# A target Debye temperature among crystals of space group P2/c

Using the unnamed code with PBEsol, Debye temperature is calculated candidate by candidate to find which of 9 crystals of space group P2/c reaches 541.34 K within 10.00 K. Earlier calculations give the mean nearest-neighbour distance of each candidate, as listed below.

| candidate | mean nearest-neighbour distance (Å) |
|---|---|
| LaTaO4 | 2.002 |
| LuNbO4 | 1.959 |
| ScTaO4 | 1.951 |
| MgWSe4 | 2.454 |
| NbBiO4 | 1.994 |
| MgWS4 | 2.319 |
| NbGaO4 | 1.920 |
| TaInO4 | 1.963 |
| NbTlO4 | 1.965 |

Guided by earlier results for crystals of space group P2/c, in which a larger mean nearest-neighbour distance mostly accompanies a lower Debye temperature, the search picks candidates accordingly.

We begin with LaTaO4, obtaining 395.24 K. Next is NbGaO4, whose mean nearest-neighbour distance of 1.920 Å is smaller. Its result is 553.57 K. Linear estimation from the latest pair suggests a mean nearest-neighbour distance near 1.926 Å, so ScTaO4 (1.951 Å) is next, yielding 482.50 K. Combining the completed calculations with the search criterion places the mean nearest-neighbour distance of the sought crystal between 1.920 Å and 1.951 Å. None of the untested candidates lies within this window. Among the crystals computed so far, NbGaO4 came closest, with 553.57 K.